The question is at which strain along [0001] under uniaxial stress the density of Si2Ge3Sn (P3m1) reaches 4.457 g/cm³, within 0.004 g/cm³. We answer it with GFN1-xTB calculations in tblite. Only -2, -1, 0, +1 and +2 % are possible settings for a run here.

Run one, at 0 %: 4.418 g/cm³.
So far the result is too low. The physics helps here: stretching a crystal usually lowers its density. Following that, we run -1 % and obtain 4.439 g/cm³.
Fit a straight line to the last two results and the target lands at roughly -1.9 %. At -2 %, the nearest setting, we get 4.460 g/cm³.
That is within the tolerance, so the search stops here.

Here are all of those runs together, in the order we ran them.

```
strain (%)  density (g/cm³)
0                     4.418
-1                    4.439
-2                    4.460
```